### Screening of crystals that contain carbon for a target maximum instantaneous d-shell moment

Which of 13 crystals that contain carbon has a maximum instantaneous d-shell moment of 1.69 μB, within 0.01 μB, is determined by calculating the maximum instantaneous d-shell moment for one candidate at a time with PBEsol+DMFT in w2dynamics 1.1.5 on the bands of Quantum ESPRESSO 7.5. The geometries used here were obtained from an earlier relaxation with r2SCAN. DMFT describes the paramagnet at 600 K. The table below lists the maximum lasting d-shell moment of each candidate, taken from earlier calculations.

| candidate | structure | max. lasting moment of a d shell (μB) |
|---|---|---|
| Mn5C2 | C2/c | 0.7 |
| AlFe6SnC2 | Fm-3m | 0.9 |
| NbSi2C3 | P3m1 | 0.2 |
| Nb2GaC | R-3m | 0.1 |
| NbSiC2 | R3m | 0.1 |
| Ta3VC4 | Pm-3m | 0.3 |
| HfTaNb2C2 | P3m1 | 0.1 |
| TaNbC2 | R-3m | 0.0 |
| ZrMo3CN3 | P3m1 | 0.1 |
| TaMoC2 | Pmm2 | 0.1 |
| V3CN2 | Immm | 0.3 |
| HfV2SiC4 | P3m1 | 0.3 |
| Ti3AlC2 | P6_3/mmc | 0.1 |

Among crystals that contain carbon, a larger maximum lasting d-shell moment has mostly gone with a larger maximum instantaneous d-shell moment in earlier results. The choice of candidate is guided by this.

1. A value of 1.92 μB is calculated for the first candidate, AlFe6SnC2.
2. With the result too high, Ta3VC4 is calculated next, as its maximum lasting d-shell moment of 0.3 μB is smaller. The value obtained is 1.80 μB.
3. A smaller maximum lasting d-shell moment is sought because the last value is too high. The candidate Nb2GaC (0.1 μB) is taken and gives 1.69 μB.

This is the crystal that was looked for. The search is concluded after three runs.